The question was which of 12 crystals that contain scandium had an elastic constant C11 of 96.14 GPa, within 8.00 GPa. The elastic constant C11 was calculated for one candidate at a time with MACE-MPA-0 in MACE.

The volume per atom of each candidate was already known from earlier calculations and is listed below.

```
candidate      structure  volume per atom (Å³)
MgSc2Si2O8         P-3c1                 13.38
Sc6Al2O            Fm-3m                 19.29
Sc3TlN             Pm-3m                 18.07
ScAlAu      half-Heusler                 21.22
LaSc2N3            P-3m1                 13.58
YScV2O6            P-3m1                 12.38
ScAlBi2O6            R-3                 12.76
Sc2AlN3            P-3m1                 10.51
Sc2ZnO4           spinel                 12.25
Sc2Al2As3N        I4/mmm                 18.03
Y2ScAlO6           P-6m2                 12.98
NaScPBr              R3m                 24.16
```

For crystals that contain scandium, a larger volume per atom had mostly coincided with a lower elastic constant C11 in earlier results, so candidates were selected with this in mind.

The first candidate was LaSc2N3, whose elastic constant C11 came out as 290.08 GPa. The result was too high. A candidate with a larger volume per atom was therefore chosen, NaScPBr at 24.16 Å³, and it gave 77.53 GPa. As the result lay below the target, ScAlAu was taken next for its smaller volume per atom of 21.22 Å³, and it gave 96.58 GPa. This crystal therefore matched the target of 96.14 GPa, and the search was complete after three runs.